# Target density among crystals that contain rhodium

Which of 15 crystals that contain rhodium has a density of 6.8 g/cm³, within 0.3 g/cm³? Candidates were calculated one at a time with r2SCAN in VASP 6.6.1.

Each candidate's mean atomic mass, known beforehand, is given in the table below.

| candidate | mean atomic mass (u) |
|---|---|
| Al3NiPtRh (P4mm) | 72.9 |
| In2Rh (P4/mmm) | 110.8 |
| BaRh2Ge2 (I4/mmm) | 97.7 |
| AuRh3 (Cu3Au type) | 126.4 |
| NbRh (Pmma) | 97.9 |
| La2In8Rh (P4/mmm) | 118.1 |
| Al4Ni3Rh (Im-3m) | 48.4 |
| LaRhGe3 (I4mm) | 91.9 |
| Al6Co2RhRu3 (Cmmm) | 57.2 |
| GaRh (CsCl type) | 86.3 |
| Al6RhIr5 (P4/mmm) | 102.2 |
| RhIrSb2Se2 (P2_1) | 116.1 |
| HgRhPb4 (I422) | 188.7 |
| Al4Ni2Rh (R-3m) | 46.9 |
| Li8AlGa3Rh4 (P-43m) | 44.0 |

Earlier results for crystals that contain rhodium showed that those with a higher mean atomic mass mostly had a higher density. This guided the choice of candidates.

The search began with Al3NiPtRh, which gave 9.2 g/cm³. The result was too high. Next came Li8AlGa3Rh4, with a lower mean atomic mass of 44.0 u, which gave 5.6 g/cm³. By a straight line through the last two points, the target lay at a mean atomic mass of about 53.6 u. Among the remaining candidates Al6Co2RhRu3 was nearest (57.2 u) and gave 7.5 g/cm³. A straight line through the last two results put the target at a mean atomic mass of about 52.3 u. Of the candidates left, Al4Ni3Rh came nearest, at 48.4 u, and gave 6.6 g/cm³. This was the crystal that was sought, and the search stopped after four runs.